Finding the shear strain between [100] and [010] that gives CoCuAu2 (C2/m) a chosen mean nearest-neighbour distance

Here the shear strain between [100] and [010] serves as the setting to be tuned. The goal is a mean nearest-neighbour distance of 2.678 Å for CoCuAu2 (C2/m), within 0.003 Å, as calculated with PET-OMat-S in UPET. The calculations are available only at the following settings: 0, +2.25, +4.5 and +6.75 %.

The search begins at +6.75 %, which gives 2.636 Å. The first run was made at an extreme setting. Its result was too low. This left only the settings on one side as candidates. The next choice was +4.5 %, which gave 2.658 Å. A straight line through the last two runs reaches the target at about +2.5 %. The nearest available setting is +2.25 %, which gives 2.679 Å. This result lies within the tolerance, so the search ends here.